Question: at which biaxial strain in the (0001) plane does the density of ReWSe2S2 (P-6m2) reach 8.28 g/cm³, within 0.01 g/cm³? Calculations with optB88-vdW in CP2K answer it. Runs are possible only at 0, +0.75, +1.5 and +2.25 %.

The first try uses +1.5 % and yields 8.25 g/cm³. The value so far is too low. Since stretching a crystal usually lowers its density, the next run uses 0 %. It gives 8.39 g/cm³. The runs at 0 % and +1.5 % enclose the target. Between them lies +0.75 %, which gives 8.32 g/cm³. +0.75 % and +1.5 % sit next to each other in the list of settings. Their results enclose 8.28 g/cm³, but each misses it by more than the tolerance. The search stops here with +1.5 % as the closest, at 8.25 g/cm³. A straight line between the two points crosses the target near +1.18 %.